# The density of crystals that contain tin and a search for a target value

The task is to find, among 12 crystals that contain tin, a crystal whose density is 9.056 g/cm³ to within 0.200 g/cm³. I run LDA calculations in the unnamed code for one candidate after another. As a guide, here is the known mean atomic mass of each candidate.

```
candidate               mean atomic mass (u)
Zr2SnPbO6 (Pmm2)                          60
Sr2TiSnO6 (P4mm)                          44
MgSnO2 (P4mm)                             44
Ge2Sn2Pb3C3 (R3m)                        104
Li8SnO6 (P6_3cm)                          18
Cu4AuSn (C2)                              95
Ni3Sn2Sb2 (C2/m)                          94
Si11Sn (R3)                               36
BaSrTiSnO6 (Pmm2)                         49
SrCaZr4Sn2O12 (I4/mmm)                    46
SrCaHf4Sn2O12 (I4/mmm)                    64
GeSn3Se2S6 (C2/m)                         65
```

I choose the next candidate using a trend from earlier results: in crystals that contain tin, a higher mean atomic mass mostly comes with a higher density.

My first calculation is for Cu4AuSn, and it gives 11.673 g/cm³. The result lies above the target. Next I take GeSn3Se2S6, with a lower mean atomic mass of 65 u, and obtain 4.838 g/cm³. If I draw a straight line through the last two results, the target falls at a mean atomic mass of about 84 u. The closest remaining candidate is Ni3Sn2Sb2, at 94 u, and it yields 9.011 g/cm³. With this crystal I have found the one with 9.056 g/cm³, after three runs in all.